# The volume per atom of TbYNi4 (F-43m) as a function of biaxial strain in the (001) plane: work so far

For TbYNi4 (F-43m), the task is to tune the biaxial strain in the (001) plane until the volume per atom is 15.53 Å³, within 0.03 Å³. Each setting is calculated with PET-OMat-S in UPET 0.3.1. Only the settings -2, 0, +1 and +2 % are available for runs.

At +1 %, the starting point, the result is 15.44 Å³.

Our current value was too low. Physics helps here: stretching a crystal usually gives it more volume. That fixes the side of the next setting, +2 %, and the run there gave 15.58 Å³.

The target of 15.53 Å³ lies between the results for +1 % and +2 %, which are neighbouring settings, but neither result falls within the tolerance. The closest is +2 %, at 15.58 Å³. A straight line between the two results reaches the target at about +1.6 %.